At which biaxial strain in the (0001) plane does the density of NbSiC2 (P3m1) come to 5.002 g/cm³, within 0.008 g/cm³? Calculations with PET-OMat-S in UPET give the answer. Results can be looked up for the settings -2.4, -1.6, -0.8 and 0 %, but not for any intermediate setting.

We start at -1.6 %, which gives 4.943 g/cm³. We know that stretching a crystal usually lowers its density. With the value too low, the next run uses -2.4 % and gives 4.999 g/cm³. This is within the tolerance, so the search stops here.